## Effective electron mass of sheets that contain bismuth: search for a set value

Question: which of the 9 sheets that contain bismuth has an effective electron mass of 0.25 mₑ, within 0.01 mₑ? The effective electron mass is calculated with PBEsol in the unnamed plane-wave code, one candidate at a time.

Minimum direct gap of the candidates, from earlier calculations:

```
candidate     minimum direct gap (eV)
ScBiSb2Se6                       1.37
ScBiSb2S6                        1.52
Bi2Sb2Te5Se                      1.03
Bi6Te4Se4S                       1.14
Pb3BiSb5Te12                     1.02
Bi5SbSe9                         0.93
Bi2Se3                           1.18
Sc2Bi2Te5Se                      1.07
Sn2BiPCl2                        0.38
```

The choice is guided by earlier results for sheets that contain bismuth, in which those with a larger minimum direct gap mostly also have a larger effective electron mass. Starting with Pb3BiSb5Te12, the effective electron mass comes out as 0.09 mₑ. Below the target, so the choice moves to a larger minimum direct gap. ScBiSb2S6 (1.52 eV) gives 0.25 mₑ. This crystal is the one sought, and the search ends.